# Searching among crystals of space group Cm for a given minimum direct gap

The task is to find, among 10 crystals of space group Cm, a crystal whose minimum direct gap is 1.560 eV within 0.080 eV. Each candidate is calculated in turn with LDA, using Quantum ESPRESSO. It should be borne in mind that the atomic positions and cell shapes come from a prior relaxation with PBEsol.

The table lists the candidates together with their mean atomic masses, which are already known.

```json
[
  {"candidate": "PbH2O2", "mean atomic mass (u)": 48},
  {"candidate": "Al3InN4", "mean atomic mass (u)": 31},
  {"candidate": "ZnPbS2", "mean atomic mass (u)": 84},
  {"candidate": "Al2InBN4", "mean atomic mass (u)": 29},
  {"candidate": "AlGaO3", "mean atomic mass (u)": 29},
  {"candidate": "LaAs3O8", "mean atomic mass (u)": 41},
  {"candidate": "AlGa2AsP2", "mean atomic mass (u)": 51},
  {"candidate": "Cd4HgTe5", "mean atomic mass (u)": 129},
  {"candidate": "Cd4HgS5", "mean atomic mass (u)": 81},
  {"candidate": "Sc2InBN4", "mean atomic mass (u)": 34}
]
```

Among crystals of space group Cm, a higher mean atomic mass has mostly gone with a smaller minimum direct gap in earlier results, and this guides which candidate to try. The search opens with ZnPbS2, which gives 1.434 eV. To bring the value up, we move to Cd4HgS5, whose mean atomic mass of 81 u is lower. Its result is 0.474 eV. This result for Cd4HgS5 runs against the rule of thumb, showing that other things besides the mean atomic mass matter. The search continues. Since the value is too low, we choose LaAs3O8, with a lower mean atomic mass of 41 u, and obtain 2.460 eV. From a linear estimate, a mean atomic mass of about 59 u should hit the target. Of the remaining crystals, AlGa2AsP2 is closest at 51 u, and its result is 1.522 eV. This is the crystal that meets the target of 1.560 eV, and we stop after four runs.